We look for the strain along [0001] under uniaxial stress at which the band gap of MgZnCdO3 (P3m1) reaches 0.44 eV within 0.01 eV, and answer this with PBE calculations in VASP 6.6.1. The available settings are 0, +1.5, +3 and +4.5 %, and no others.

Our first run uses 0 % and returns 0.53 eV.
A first result above the target at the outermost setting leaves only one direction open. The search therefore turns to +3 % and finds 0.44 eV.
The value falls within the tolerance, and the search concludes here.